**Which biaxial strain in its plane brings WMoTe4 (single layer) to the wanted mean nearest-neighbour distance?**

This report tracks a search: we vary the biaxial strain in its plane for WMoTe4 (single layer) until its mean nearest-neighbour distance reaches 2.720 Å within 0.001 Å, calculating with PBEsol in VASP 6.6.1. At present the workflow accepts just the settings 0, +0.5, +1 and +2 %.

The first run, at 0 %, gives 2.708 Å. The result so far is too low. Since stretching a crystal usually moves its atoms apart, the search moves to +1 %, which gives 2.714 Å. The last two runs define a straight line that meets the target at roughly +2.00 %. We take +2 %, the nearest available setting, and obtain 2.720 Å. The value is close enough to 2.720 Å, so no further runs follow.